Exercise: find the pressure for which the density of Al3In3Sb4P2 (P3m1) equals 4.79 g/cm³ to within 0.01 g/cm³. We use r2SCAN, as implemented in VASP. The allowed settings are 0, 0.5, 1 and 2 GPa, and no others.

Start with a run at 0.5 GPa. This gives 4.68 g/cm³. Physics helps here: pressure raises the density. The current value is too low. So we move to 1 GPa. Its result is 4.72 g/cm³.

A linear estimate from the last two runs gives about 1.88 GPa. The nearest setting we can use is 2 GPa. There the value is 4.80 g/cm³. That is close enough to 4.79 g/cm³. No further run is needed.